In4Se3S (P3m1): adjusting biaxial strain in the (0001) plane to reach a wanted minimum direct gap

The aim here is a minimum direct gap of 2.05 eV for In4Se3S (P3m1), accurate to 0.05 eV, and the setting to vary is the biaxial strain in the (0001) plane. All runs use PBE0@PBE in GPAW 26.7.0. Before these calculations, the structures had been relaxed with a different method, PBE+D3(BJ). We should keep in mind that runs can only be made at the following settings: -2.4, -1.2, 0 and +1.2 %.

The first calculation is done at 0 %. It gives 1.66 eV. The value is below the target. With a single point the direction is not yet known, so a second run follows at -2.4 %. It gives 2.15 eV. The target lies between the results at -2.4 % and 0 %, so we try -1.2 %, which lies between them. It gives 1.91 eV. Between the neighbouring settings -2.4 % and -1.2 % the result passes the target of 2.05 eV, yet neither run falls within the tolerance. The best we have is -2.4 %, which gives 2.15 eV. If we interpolate linearly, the target corresponds to about -1.9 %.